Setting the density of GaInCu2Se4 (I-4) by varying the biaxial strain in the (001) plane

We look for the biaxial strain in the (001) plane that brings the density of GaInCu2Se4 (I-4) to 5.33 g/cm³, allowing a tolerance of 0.01 g/cm³. The calculations use PBE in GPAW. Since calculations could be done at -2, -1, 0, +1 and +2 % only, the question must be answered among these values.

Starting at 0 %, we find 5.40 g/cm³. With the value too high, the relevant fact is that stretching a crystal usually lowers its density. Accordingly the next run uses +2 %, giving 5.33 g/cm³. This lies within the tolerance, so 5.33 g/cm³ counts as reached after two runs in total.